Which of the crystals with the wurtzite structure has the wanted lattice parameter a?

The search covers 12 crystals with the wurtzite structure, looking for a lattice parameter a of 4.3265 Å within 0.0700 Å. I calculated the lattice parameter a for one candidate at a time, with PBE in VASP 6.6.1. The mean atomic mass of every candidate was known beforehand. Here it is:

```
candidate  mean atomic mass (u)
CuI                       95.22
PbS                      119.63
HgS                      116.33
NbP                       61.94
CuH                       32.28
AgTe                     117.73
BN                        12.41
HgO                      108.29
HgTe                     164.09
ZnS                       48.72
HgSe                     139.78
InSi                      71.45
```

Among crystals with the wurtzite structure, a higher mean atomic mass has mostly gone with a larger lattice parameter a in earlier results. I used that to guide the choice.

For the first run I took HgSe, and the result is 4.4335 Å. The value is too high. Going to a lower mean atomic mass leads to PbS at 119.63 u, which gives 5.0254 Å. The result for PbS moved away from the target, against the rule of thumb, so the mean atomic mass is not all that counts. The search goes on. Since the result was too high, the next candidate was chosen with a lower mean atomic mass. This was InSi (71.45 u), which gave 4.0583 Å. A straight line through the last two results puts the target at a mean atomic mass of about 84.81 u. Of the crystals left, CuI comes nearest (95.22 u), and it gives 4.2891 Å. This crystal is the answer, since its result is within the tolerance of the target.